At which share of Ge replaced by Hf does GeO2 (rutile) attain a mean nearest-neighbour distance of 1.915 Å, to within 0.002 Å? This was determined from PBEsol calculations performed with VASP. Calculations are available only at the following settings: 0, 25, 50, 75 and 100 %.

The first setting, 0 %, gives a value of 1.885 Å. The first run used the extreme setting and returned a value that was too low. This left settings on a single side of it, of which 50 % was tried next. The result was 1.915 Å. This lies within the tolerance of the target value, and the search therefore stops here.